### Searching crystals that contain lead for a wanted formation energy

Using MACE with MACE-MPA-0, we calculate the formation energy of 14 crystals that contain lead one at a time until one comes within 0.0900 eV/atom of -0.5694 eV/atom.

Earlier calculations give the volume per atom of each candidate, as listed below.

```
candidate,structure,volume per atom (Å³)
CdPbTeSe,R3m,29.4
ZrSn2Pb3O9,P4/mmm,14.3
Ba8Pb2AsP,Amm2,42.2
Si2SnPbO8,Imm2,10.9
Sc2NbPbO6,R32,13.4
PbSe2,I4/mcm,27.4
NbPb2BiO6,Amm2,17.6
Sc3PbB,Pm-3m,20.6
InPbO3,cubic perovskite,14.9
Si2Ge3PbN8,Pm,12.8
PbTiO3,R3m,13.0
TiAg2PbO4,I-4m2,14.3
Hg3PbTe4,Pm-3m,31.4
SrSn2PbO6,Fm-3m,13.9
```

Earlier work on crystals that contain lead suggests a helpful rule for them: where the volume per atom is larger, the formation energy is mostly higher as well. This guides the choice. Our first calculation, for CdPbTeSe, yields -0.4418 eV/atom. Since the result is above the target, the next candidate should have a smaller volume per atom. We pick Sc3PbB (20.6 Å³), which gives -0.4804 eV/atom. This crystal fits the target of -0.5694 eV/atom, which ends the search.